We determine the strain along [001] under uniaxial stress at which SrTi2PbO6 (Fm-3m) has a volume per atom of 11.847 Å³. The tolerance is 0.010 Å³. Calculations use PET-MAD-S 1.6+D3(BJ) as implemented in UPET. Calculations are available only at -2, -1, 0, +1 and +2 %.

We start at -2 %. This gives 11.797 Å³. The result to date is too low. The next step follows from the fact that stretching a crystal usually gives it more volume. Setting -1 % gives 11.853 Å³. The search is complete after two runs, as this result lies within the tolerance. By interpolation, the setting for exactly 11.847 Å³ is about -1.11 %.